This search asks at which thickness of a film with (10-10) faces the surface energy of CdS (wurtzite) reaches 0.512 J/m², within 0.002 J/m². r2SCAN+D4 calculations in the unnamed plane-wave code answer it. The data set contains runs at 3.6, 7.1, 10.7 and 14.3 Å only.

A first run at 7.1 Å returns 0.496 J/m². Too low, but one run leaves the direction unknown. We therefore run at 10.7 Å, which yields 0.512 J/m². This lies within the tolerance, so the search stops.